This search aimed to find the biaxial strain in the (100) plane that brings the minimum direct gap of Ba2TiSnO6 (P4/mmm) to 1.98 eV, within 0.01 eV. All runs used PBEsol in VASP. The possible settings were -0.8, 0, +0.8 and +1.6 %, and runs were restricted to these.

Starting at 0 %, we obtained 2.06 eV.
The value was above the target. Since the direction was not yet known, we tried +1.6 % next and got 1.98 eV.
That result met the target of 1.98 eV, and no further runs were made.